Biaxial strain in the (001) plane required for a given volume per atom in NiSi3P4 (I-42m)

For NiSi3P4 (I-42m), the biaxial strain in the (001) plane is varied until the volume per atom comes to 17.242 Å³ within 0.040 Å³. Method: PBEsol, program: Quantum ESPRESSO. Only the settings -4.5, -3, -1.5 and 0 % are available for calculation.

Starting at −1.5 %, a value of 16.963 Å³ is found. The value so far is too low. Since stretching a crystal usually gives it more volume, the next setting was taken on the side this indicates: 0 %, which gave 17.245 Å³. The value is within the tolerance, and the search was stopped here, after two runs. The interpolated setting for 17.242 Å³ is about −0.02 %.